## Finding a prescribed density of states near the Fermi level within crystals of four elements

Using r2SCAN+D4 in VASP, we calculate the density of states near the Fermi level of one candidate after another from 9 crystals of four elements until one comes within 0.01 states/eV per atom of 0.44 states/eV per atom. The crystal structures had been relaxed beforehand with another method, PBE.

The candidates, with their known mean atomic mass, are listed in the following table.

| candidate | structure | mean atomic mass (u) |
|---|---|---|
| GaIn4As2N3 | R3m | 72.09 |
| LaAlAu3Si | P2/m | 130.81 |
| Ag2Hg2BrCl3 | Pmm2 | 100.40 |
| InAuSeS | R3m | 105.71 |
| SrAg4TeC | R3m | 94.10 |
| AlGaAsN | P3m1 | 46.41 |
| SrAu4TeC | R3m | 145.02 |
| Ga2InSb2As | P3m1 | 95.45 |
| GaInCuO4 | R3m | 44.58 |

Among crystals of four elements, a higher mean atomic mass has mostly gone together with a higher density of states near the Fermi level in earlier results, and this is used to choose among the candidates.

For the first candidate, AlGaAsN, the density of states near the Fermi level comes out at 0.12 states/eV per atom. Since the value falls short of the target, the next candidate should have a higher mean atomic mass. This is InAuSeS, at 105.71 u, which yields 0.44 states/eV per atom. This crystal is therefore the one we were looking for, and no further candidates need checking.